Which of 9 crystals that contain aluminium has a formation energy of -0.6786 eV/atom, within 0.0600 eV/atom? We calculate the formation energy for one candidate at a time, with r2SCAN in VASP. Earlier calculations give the following mean nearest-neighbour distance for the candidates:

| candidate | structure | mean nearest-neighbour distance (Å) |
|---|---|---|
| AlGa3Ru2 | C2 | 2.5607 |
| Sc2Al3InN6 | P-3m1 | 2.1230 |
| Al2GaIn4B3Sb10 | C2 | 2.4882 |
| Al3CoNiCu | Cmcm | 2.4337 |
| LaAl6 | Pm-3m | 2.6755 |
| SrAl2Ge2 | P-3m1 | 2.6824 |
| Al4CoPtRu2 | Cmmm | 2.5434 |
| AlAgO2 | P6_3/mmc | 1.9643 |
| Ti2TaNbAl12 | Pmmm | 2.7026 |

For crystals that contain aluminium, earlier results link a larger mean nearest-neighbour distance mostly to a higher formation energy. The next candidate is chosen accordingly.

1. We start with LaAl6. Its formation energy comes out as 0.4851 eV/atom.
2. The result is above the target, so the next candidate has a smaller mean nearest-neighbour distance. Sc2Al3InN6, at 2.1230 Å, gives -1.3694 eV/atom.
3. Below target. The next candidate, Al3CoNiCu, has a larger mean nearest-neighbour distance of 2.4337 Å and gives -0.3080 eV/atom.

With all three runs done, the search has not reached its target of -0.6786 eV/atom. The mean nearest-neighbour distance sought should fall between 2.1230 Å and 2.4337 Å, as the results and the search rule indicate, but the untried candidates all lie outside that range. The closest value, -0.3080 eV/atom, belongs to Al3CoNiCu.